A hunt through crystals with the wurtzite structure for a given minimum direct gap

Among 10 crystals with the wurtzite structure, we seek one whose minimum direct gap is 5.0 eV, within 0.2 eV. Calculations with G0W0@PBEsol in VASP 6.6.1 check the candidates one at a time. The structures themselves were not relaxed here. That was done before, with PBEsol.

We already know the mean atomic mass of all candidates. Here it is.

| candidate | mean atomic mass (u) |
|---|---|
| AlP | 28.98 |
| BeS | 20.54 |
| LiI | 66.92 |
| GaP | 50.35 |
| GaN | 41.87 |
| SnC | 65.36 |
| AlN | 20.49 |
| ZnSe | 72.18 |
| BP | 20.89 |
| SiC | 20.05 |

For crystals with the wurtzite structure, earlier results point one way. When the mean atomic mass is higher, the minimum direct gap is mostly smaller. That helps decide which candidate to try.

1. We start with GaN. The result is 3.2 eV.
2. That falls short. Next is BP, whose mean atomic mass is lower at 20.89 u. The calculation yields 3.6 eV.
3. That is too low. So the next crystal should have a lower mean atomic mass. We pick SiC, with 20.05 u. It gives 5.0 eV.

This is the crystal the search was looking for.